# A scan over the strain along [1-100] under uniaxial stress to reach a wanted band gap for AlB5N6 (P-62m)

For AlB5N6 (P-62m), we look for the strain along [1-100] under uniaxial stress at which the band gap comes to 3.67 eV within 0.01 eV. All runs use LDA and are done in CP2K 2026.2. Runs can be done at -1.5, 0, +1.5 and +3 %, but not at any setting in between or beyond.

At -1.5 %, the first result is 3.73 eV. The value from the first run, taken at one end of the settings, is too high. Settings on one side are all that is left to try. Next comes +1.5 %, giving 3.67 eV. That is close enough to the target of 3.67 eV, so the search ends after two runs.